At which pressure does the minimum direct gap of Ba2HgB2O6 (R-3m) reach 1.976 eV, within 0.020 eV? Calculations with PBE in Quantum ESPRESSO are used to find out. The available settings are limited to 0, 4, 8 and 12 GPa.

Run one is at 0 GPa and comes out at 1.494 eV. Run one used an extreme setting, and its value was too low. That leaves settings on one side only, and 8 GPa comes next, giving 1.907 eV. The last step went the right way but not far enough, so the next run goes further, to 12 GPa. It gives 1.986 eV. With 1.986 eV at 12 GPa, the target of 1.976 eV is met, after three runs.